This brief records a search among 10 crystals of space group I4mm for a formation energy of -2.7956 eV/atom (tolerance 0.1000 eV/atom). Each candidate is calculated in turn with MACE at the MACE-MPA-0 level.

The table below lists the mean nearest-neighbour distance of each candidate, taken from previous calculations.

```
candidate     mean nearest-neighbour distance (Å)
RbYTiO4                                      2.17
HfMoGe                                       2.78
Ca4SnAs                                      3.13
SrLaInO4                                     2.18
RbLaTiO4                                     2.20
BaTi2PbO6                                    2.03
CoNiMo                                       2.54
La4Zn8As3PC4                                 2.33
RbScTiO4                                     2.12
RbKNb2O6                                     2.12
```

Earlier results for crystals of space group I4mm show that those with a larger mean nearest-neighbour distance mostly also have a higher formation energy. This relation guides the choice of the next candidate.

The search starts with HfMoGe, and the result is -0.2951 eV/atom.

Being too high, the last result points to a smaller mean nearest-neighbour distance. RbKNb2O6, with 2.12 Å, is calculated next and gives -2.5605 eV/atom.

From the last two results, a straight line indicates a mean nearest-neighbour distance of roughly 2.05 Å. BaTi2PbO6, whose mean nearest-neighbour distance of 2.03 Å is nearest among those left, gives -2.8540 eV/atom.

With this result inside the tolerance, the crystal is identified and the search stops.